Aim: to find the biaxial strain in the (0001) plane at which the basal-plane Drude plasma energy of Ti (hcp) reaches 3.846 eV, within 0.010 eV. Method: AM05 calculations in VASP. Calculations can be carried out at the following settings only: -1.6, -0.8, 0, +0.8 and +1.6 %.

Starting at 0 %, the calculation yields 3.881 eV. With the result above the target and only one point available, a probe at +0.8 % follows and yields 3.952 eV. Wrong direction, reversed. Next run at -0.8 %: 3.826 eV. Settings -0.8 % and 0 % are neighbours, and the target of 3.846 eV lies between their results. Neither result is acceptable. The closest is that for -0.8 %, namely 3.826 eV, and linear interpolation between the two suggests the target would be met at about -0.51 %.